For Ge2N2O (Imm2), the minimum direct gap should come to 3.488 eV, within 0.020 eV. Calculations with r2SCAN+rVV10 in VASP determine the biaxial strain in the (100) plane needed. Calculations are available only at the following settings: -1, 0, +1 and +2 %.

We start at +2 % and obtain 3.342 eV. The opening run took the outermost setting and fell short of the target. This leaves a single direction open. Moving to +1 % gives 3.498 eV.

The search is complete, since the result now meets the target of 3.488 eV within the tolerance. It used two runs. Interpolating between the runs puts the exact value of 3.488 eV at about +1.06 %.